At which uniaxial strain along x does the volume per atom of TlBiS2 (R-3m) reach 27.26 Å³, to within 0.03 Å³? Calculations with PBE in the unnamed plane-wave code answer the question. The available runs cover -3, -2.4, -1.8, -1.2, -0.6 and 0 % and nothing in between.

At 0 %, the first calculation yields 27.86 Å³. So far the result is too high, and stretching a crystal usually gives it more volume. That points the search toward -1.8 %, where the value becomes 27.35 Å³.

The result is closer, but not yet at the target, so we continue to -2.4 % and get 27.19 Å³. Between -2.4 % and -1.8 %, neighbours among the available settings, the results bracket the target of 27.26 Å³ without either landing inside the tolerance. -2.4 % comes closest, at 27.19 Å³. Linear interpolation places the target at about -2.14 %.

All of the runs discussed above are gathered here in the order they were performed.

```
strain (%)  volume per atom (Å³)
0                          27.86
-1.8                       27.35
-2.4                       27.19
```